The task was to set the biaxial strain in the (010) plane so that Ga3In2AsP4 (Imm2) had a density of 4.691 g/cm³, within 0.010 g/cm³. Calculations with PET-OMat-S+D3(BJ) in UPET answered it. The answer had to come from runs at -1.6, -0.8, 0, +0.8 and +1.6 %. Those were the only settings allowed.

We started at 0 %. The result was 4.644 g/cm³. We had a value that was too low. The physics was clear: stretching a crystal usually lowers its density. So -0.8 % came next. Its result was 4.694 g/cm³. That fell within the tolerance. No further run was needed.